### Films that contain lithium: selection by ionisation energy

The aim is to find, among 9 films that contain lithium, one with an ionisation energy of 5.72 eV within 0.09 eV. Candidates are calculated one at a time with PBE in VASP 6.6.1.

The band gap of every candidate is known from previous calculations and is tabulated as follows.

| candidate | crystal structure | film | band gap (eV) |
|---|---|---|---|
| Na2LiCo3O6(100) | C2/m | 6.3 Å | 0.35 |
| Li4IN(11-20) | R-3m | 7.7 Å | 1.69 |
| LiZnSb(10-10) | P6_3mc | 11.6 Å | 0.20 |
| Li2AgBr3(010) | C2/m | 6.0 Å | 2.76 |
| LiZnN(110) | half-Heusler | 5.2 Å | 0.67 |
| Li2O(110) | antifluorite | 11.5 Å | 3.43 |
| Li4SiGeS6(010) | Cm | 5.9 Å | 2.42 |
| Li2Te(111) | – | 11 Å, Li at the surface | 2.85 |
| LiTaO3(11-20) | R-3 | 5.3 Å | 3.96 |

Previous calculations on films that contain lithium show a tendency for the ionisation energy to be higher when the band gap is larger, and this informs the selection. First, Li2AgBr3(010) is calculated, giving 6.06 eV. As the value is above the target, Li4SiGeS6(010) is tried next, having a smaller band gap (2.42 eV). It yields 5.76 eV. This matches the target of 5.72 eV within the tolerance, so the search is complete.